For Cd2HgTe2S (Imm2), the strain along [001] under uniaxial stress is sought at which the uniaxial stress comes to 0.358 GPa, with a tolerance of 0.070 GPa. Each run uses Stillinger-Weber as implemented in LAMMPS 22 Jul 2025. The available runs are restricted to the settings -1.6, -0.8, +0.8 and +1.6 %.

At -0.8 %, the first run yields -0.352 GPa.
The last value was too low. Because more stretching needs more tensile stress, the search continued at +1.6 %, where the value is 0.691 GPa.
From the last two runs, a linear estimate puts the target at approximately +0.83 %. The next run is therefore at +0.8 %, the nearest setting available, and gives 0.343 GPa.
With this result the target of 0.358 GPa is met within the tolerance, and the search ends.